**Target effective electron mass of SiO2 (P6_322): search over biaxial strain in the (0001) plane**

For SiO2 (P6_322), the biaxial strain in the (0001) plane is varied until the effective electron mass is 1.974 mₑ within 0.100 mₑ. All runs use revPBE in GPAW. The structures used here were relaxed with PBE in advance. The available settings are limited to -1.2, 0, +1.2 and +2.4 %.

First run at 0 %: 3.756 mₑ. The result lies above the target, and a single run gives no direction. The run at −1.2 % gives 4.479 mₑ. A straight line through the last two runs reaches the target at about +3.0 %. The nearest available setting, +2.4 %, gives 2.032 mₑ. That is close enough to the target, so the search stops here.